In this exercise, the mean nearest-neighbour distance of 11 crystals that contain nickel is calculated one at a time with PET-OMat-S in UPET 0.3.1 until one comes within 0.0200 Å of 2.5665 Å. For every candidate, the mean atomic mass is already available:

| candidate | structure | mean atomic mass (u) |
|---|---|---|
| Mn2Al4NiHg | Pmmm | 59.6 |
| Ni6SiS2 | I4mm | 49.4 |
| In3Ni6Cu2Ag | P-6m2 | 77.6 |
| ZnNiS4 | P2_1/c | 42.1 |
| Fe3Ni | C2/m | 56.6 |
| AlNi2W | Heusler | 82.1 |
| NiF2 | rutile | 32.2 |
| Ta2Ni5Pd5 | Pmmm | 99.0 |
| In4Ni3Sn | P4mm | 94.3 |
| Mn2CdNi | P4/mmm | 70.2 |
| NiAs | zinc blende | 66.8 |

The choice is guided by earlier results for crystals that contain nickel, where a larger mean nearest-neighbour distance is mostly found together with a higher mean atomic mass.

The search begins with In3Ni6Cu2Ag, whose mean nearest-neighbour distance is 2.5428 Å.

That is too low, so the next candidate should have a higher mean atomic mass: AlNi2W, with 82.1 u. It gives 2.5572 Å.

Here the search ends, since this is the crystal we wanted.